Search among crystals of space group Imm2 for a specified effective hole mass

The aim of this search is to identify, among 11 crystals of space group Imm2, one whose effective hole mass equals 2.06 mₑ to within 0.07 mₑ. Each candidate was calculated individually with GPAW at the GLLB-SC level. The structures employed here were taken from earlier relaxations performed with r2SCAN.

The minimum direct gap of each candidate, as known from earlier calculations, is listed in the table below.

```
candidate	minimum direct gap (eV)
B3As2P	2.358
Si2Ge3Sn	0.838
ZnCd2SeS2	2.202
MgCdHgTe3	1.304
Si4GeSn	0.662
MgZn2Se3	3.069
ZnCd2Te2Se	1.201
BaSi6N8	6.027
Hf3Si3N8	3.758
MgCd2SeS2	3.054
B3SbAs2	1.777
```

The choice of the next candidate draws on earlier results for crystals of space group Imm2, in which a larger minimum direct gap was mostly accompanied by a larger effective hole mass. For MgZn2Se3, taken first, the result is 0.38 mₑ. Since the result is too low, a candidate with a larger minimum direct gap was selected, namely BaSi6N8 (6.027 eV), which gives 2.02 mₑ. This crystal meets the requirement, and no further candidates were examined.